We searched for the biaxial strain in the (0001) plane at which SiO2 (P6_3/mmc) had a mean nearest-neighbour distance of 1.5727 Å, allowing a deviation of 0.0010 Å. All runs used non-SCC DFTB in DFTB+ 25.1. We restricted ourselves to -2.4, -1.2, 0, +1.2 and +2.4 %, because no calculations could be carried out at any other setting.

The first run, at +1.2 %, gave 1.5870 Å. We were too high at this stage. Since stretching a crystal usually moves its atoms apart, we moved to 0 %, on the side that should correct this. That run gave 1.5807 Å.

A linear estimate from the last two runs put the target near −1.5 %. We used −1.2 %, the closest setting we could take, and obtained 1.5729 Å. This met the target of 1.5727 Å within the tolerance, so we stopped.